### Formation energy across crystals of space group Pm and the search for a target value

The task is to pick out, from 10 crystals of space group Pm, a crystal whose formation energy is -0.53 eV/atom within 0.06 eV/atom. Each candidate is calculated in turn with LDA, using CP2K. Here are the candidates with their mean atomic masses, which are known in advance:

```json
[
  {"candidate": "CdSiH2O4", "mean atomic mass (u)": 25.8},
  {"candidate": "Co2Ni2SiGe3", "mean atomic mass (u)": 60.2},
  {"candidate": "CdSnH2O4", "mean atomic mass (u)": 37.1},
  {"candidate": "In2NiCu4Ag", "mean atomic mass (u)": 81.3},
  {"candidate": "AlGa2InAs4", "mean atomic mass (u)": 72.6},
  {"candidate": "Cd2Hg8TeSeS8", "mean atomic mass (u)": 114.6},
  {"candidate": "CdGeH2O4", "mean atomic mass (u)": 31.4},
  {"candidate": "In4Te2SeS", "mean atomic mass (u)": 103.2},
  {"candidate": "SiGe4SnN8", "mean atomic mass (u)": 39.2},
  {"candidate": "Sn2BiSb3Te8", "mean atomic mass (u)": 130.9}
]
```

Among crystals of space group Pm, a higher mean atomic mass has mostly gone with a higher formation energy in earlier results. That helped decide which candidate to try.

Starting with Co2Ni2SiGe3, the result was -0.35 eV/atom. That is too high, so the next candidate has a lower mean atomic mass: SiGe4SnN8, with 39.2 u. It gave -0.50 eV/atom. That matches the target of -0.53 eV/atom within the tolerance, so this is the crystal I was looking for. It took two runs to find it.